### Search over share of P replaced by Sb for a chosen lattice parameter a of InP (zinc blende)

For InP (zinc blende), the share of P replaced by Sb that gives a lattice parameter a of 6.06 Å, within 0.03 Å, is sought with r2SCAN calculations in the unnamed code. Runs can be made at 0, 25, 50, 75 and 100 % and at no other settings.

The search starts at 75 % and gets 6.39 Å.

The value exceeds the target, and the right direction is not yet clear. At 50 %, the result is 6.23 Å.

The last two runs, joined by a straight line, point to about 23 %. 25 % is the closest available and gives 6.07 Å.

That meets the target of 6.06 Å within tolerance. The search stops here, after three runs.